The task was to find the thickness of a film with (100) faces that brought the electron affinity of Cs2PdI6 (I4/mmm) to 5.470 eV, within 0.010 eV. Each run was an r2SCAN calculation done in VASP. We could only run calculations at 4.6, 9.2, 13.8 and 18.5 Å, so we limited the search to these settings.

Our first run was at 4.6 Å. It gave 4.853 eV.

We had started at one end of the range, and the result there was already too low. Because no setting lay further out on that side, the search could only continue in the other direction. The next run used 9.2 Å and returned 5.052 eV.

The last step went the right way but not far enough. We moved further, to 13.8 Å, and got 5.442 eV.

The value moved toward the target but did not reach it. We went further to 18.5 Å, which gave 5.468 eV.

Since this was close enough to the target of 5.470 eV, no further runs were needed.